Selecting one of the crystals that contain mercury by its transverse speed of sound

In this exercise, the transverse speed of sound of 10 crystals that contain mercury is calculated candidate by candidate with SevenNet-0+D3(BJ) in SevenNet 0.13.0, until one is found at 1.172 km/s within 0.040 km/s.

Earlier work has established the mean nearest-neighbour distance of all candidates. The values are as follows.

| candidate | mean nearest-neighbour distance (Å) |
|---|---|
| Cd2HgF6 (C2/c) | 2.36 |
| MgCdHgO3 (Cm) | 2.08 |
| MgCd2HgTe4 (Pm) | 2.80 |
| HgS (zinc blende) | 2.57 |
| Zn5HgSe2S4 (Cm) | 2.38 |
| HgCdTe2 (Cm) | 2.83 |
| AlHgAsSe (R3m) | 2.46 |
| Be2HgSeS2 (Imm2) | 2.19 |
| Cd2HgSeS2 (Imm2) | 2.57 |
| CdHg4S5 (I-4m2) | 2.56 |

Earlier results for crystals that contain mercury show that those with a larger mean nearest-neighbour distance mostly have a lower transverse speed of sound. This guides the choice of the next candidate. For Cd2HgF6, the first candidate, the transverse speed of sound is found to be 1.423 km/s. The value lies above the target, which points to a crystal with a larger mean nearest-neighbour distance. For AlHgAsSe, with 2.46 Å, the result is 1.715 km/s. Contrary to the guide, the value for AlHgAsSe departs from the target. The mean nearest-neighbour distance does not account for everything, and the search is continued. Since the value is too high, the next candidate should have a larger mean nearest-neighbour distance. We choose MgCd2HgTe4 (2.80 Å), which gives 1.196 km/s. The result matches the target of 1.172 km/s within the tolerance, so this is the crystal we were looking for.